Among 9 crystals of space group P3m1, a crystal is sought whose band gap lies within 0.07 eV of 1.96 eV. The band gap is obtained candidate by candidate from HSE06 calculations in VASP. Prior to these calculations, the crystal structures had been relaxed with PBE. The search can draw on the mean atomic mass, which is known for each candidate and listed below.

```
candidate	mean atomic mass (u)
Zn6TeSe5	76.23
Ga2InB3N6	30.89
Hg4TeSeS2	134.13
YScBN3	31.12
B3SbAsP	43.35
ScGaBN3	27.92
GaIn2As3	87.35
Ga3SbP2	65.48
BeCdSeS	58.11
```

Within crystals of space group P3m1, earlier results suggest that the band gap is mostly smaller where the mean atomic mass is higher. The candidates are chosen with this in mind.

The search started from ScGaBN3, for which the calculated band gap is 3.33 eV.

Because the result is too high, a candidate with a higher mean atomic mass followed, namely Zn6TeSe5 with 76.23 u. The calculated value is 1.37 eV.

From a linear estimate through the last two points, a mean atomic mass of about 61.69 u is expected to meet the target. BeCdSeS, with 58.11 u, lies closest, and it gave 1.96 eV.

As this agrees with the target of 1.96 eV, the crystal in question is the one sought, found after three runs.